### Ni2CuRu2 (C2/m): reaching a target volume per atom by varying the biaxial strain in the (100) plane

Question: at which biaxial strain in the (100) plane does the volume per atom of Ni2CuRu2 (C2/m) reach 12.18 Å³, within 0.02 Å³? Calculations with MACE-MPA-0 in MACE answer it. Runs are available only at -2.4, -1.6, -0.8 and 0 %.

The first run is at 0 %. It gives 12.47 Å³. The value so far is too high. Since stretching a crystal usually gives it more volume, the next setting is -1.6 %. It gives 12.26 Å³. By a straight line through the last two results, the target lies near -2.21 %. So the next run is at -2.4 %. It gives 12.17 Å³. This is within the tolerance. The search ends.